The target here is a band gap of 3.73 eV for SiO2 (P3_221), accepted within 0.01 eV. Runs at different values of the thickness of a film with (0001) faces are calculated with PBE in VASP 6.6.1 until one meets it. The crystal structures used here were relaxed beforehand with r2SCAN. Calculations are possible at 5.5, 7.3, 9.1 and 10.9 Å. Settings in between these values are not covered.

The search starts at 10.9 Å, where the result is 3.86 eV.

Because the first run was made at an extreme setting and came out too high, every remaining choice lies on one side of it. The workflow therefore moves to 7.3 Å, and this run returns 3.73 eV.

This value matches 3.73 eV within the tolerance, which ends the search.